### Adjusting number of layers to reach a set electron affinity in BN (Fmm2)

The aim was to find the number of layers at which the electron affinity of BN (Fmm2) reached 1.330 eV, within 0.040 eV. Calculations with r2SCAN+rVV10 in VASP were used to answer this. Before these calculations, the structures had been relaxed with rev-vdW-DF2. Runs were possible only at the following settings: 1, 2, 3 and 4 layers.

The search began at 3 layers, which gave 1.605 eV. Being too high, the first result alone did not indicate which way to move. A second run at 4 layers gave 1.739 eV. The last step had gone the wrong way, so the next run was made at 2 layers, on the other side. It gave 1.323 eV. With the result within the tolerance around the target of 1.330 eV, the search was complete after three runs.